To find a crystal with a longitudinal speed of sound of 7.9 km/s, within 0.2 km/s, among 10 crystals that contain tin, we calculate the longitudinal speed of sound of the candidates one by one, with SevenNet-l3i5 in SevenNet 0.13.0.

From earlier calculations we already know the volume per atom of every candidate. They are collected here.

| candidate | structure | volume per atom (Å³) |
|---|---|---|
| SiSn2Pb | R3m | 34.25 |
| NaInSnO4 | Pmc2_1 | 13.14 |
| Ni3Ag2AuSn2 | Pmm2 | 15.96 |
| ZrSi2SnO8 | I-4m2 | 11.18 |
| CaZrAu2Sn2 | R3m | 24.64 |
| ZnAl6SnN8 | Pm | 11.42 |
| NiCu4Au3Sn4 | Amm2 | 17.98 |
| SnSiO3 | Cm | 13.74 |
| Hf4Si2GeSnO16 | P-4m2 | 11.81 |
| Mg4HfSnO8 | P2/m | 11.56 |

In earlier results for crystals that contain tin, the volume per atom and the longitudinal speed of sound mostly move in opposite directions: a larger volume per atom tends to come with a lower longitudinal speed of sound. This informs which candidate we take.

We start with Ni3Ag2AuSn2, which gives 3.8 km/s.

Since the value is too low, we pick a candidate with a smaller volume per atom. That is ZrSi2SnO8, at 11.18 Å³, which yields 8.0 km/s.

This crystal satisfies the requirement, and we can stop after two runs.